At which pressure does the lattice parameter c of TiAlIrRu (P4mm) come to 5.925 Å, to within 0.003 Å? Calculations with PET-OMat-S+D3(BJ) in UPET are used to find out. Settings other than 0, 3, 6 and 9 GPa cannot be run.

The first run, at 0 GPa, gives 5.969 Å.

The current result is too high. Since pressure usually shortens the lattice parameters, the next run uses 6 GPa, on the side this indicates. It gives 5.924 Å.

This meets the target of 5.925 Å within the tolerance, and the search stops here.

For exactly 5.925 Å, interpolation between the runs gives a setting of about 5.87 GPa.